The question is which of 11 gallium-doped crystals reaches a maximum gap near the Fermi level of 0.51 eV to within 0.10 eV. Candidates are calculated one after another with PBE in Quantum ESPRESSO 7.5. The change in volume per atom of each candidate is known from earlier calculations and is listed below.

```
candidate  crystal structure                      defect  change in volume (%)
Pb3TeSe2                C2/m  Ga-doped, cell of 30 atoms                  -0.8
CdPtF6                   R-3  Ga-doped, cell of 32 atoms                  -2.1
SiC                   P6_3mc  Ga-doped, cell of 32 atoms                   1.3
Hf2SiSnO8              I-4m2  Ga-doped, cell of 48 atoms                   1.4
Si2PbC3                 Imm2  Ga-doped, cell of 30 atoms                   1.4
SiGeO4                   I-4  Ga-doped, cell of 30 atoms                   2.3
Si3Ge                   R-3m  Ga-doped, cell of 32 atoms                   0.1
HfTiGe2O8              I-4m2  Ga-doped, cell of 24 atoms                   1.0
Mg3Zn2O5                C2/m  Ga-doped, cell of 30 atoms                   1.7
CdAl2O4               spinel  Ga-doped, cell of 56 atoms                  -0.6
ZnCdTe2                P-4m2  Ga-doped, cell of 32 atoms                   0.1
```

Within gallium-doped crystals, the change in volume per atom and the maximum gap near the Fermi level have so far tended to rise together, those with a larger change in volume per atom mostly having a larger maximum gap near the Fermi level. This informs the selection.

First to be calculated is Ga-doped Si2PbC3, with 0.71 eV. The result exceeds the target. The next candidate therefore has a smaller change in volume per atom: Ga-doped HfTiGe2O8 (1.0 %), which gives 2.88 eV. Against the rule of thumb, Ga-doped HfTiGe2O8 lies further from the target than before. The change in volume per atom evidently does not decide the matter alone, and the search goes on. Since the value lies above the target, Ga-doped Pb3TeSe2 is chosen for its smaller change in volume per atom of -0.8 %. Its result is 0.42 eV. The crystal sought has thus been found, and the search is complete.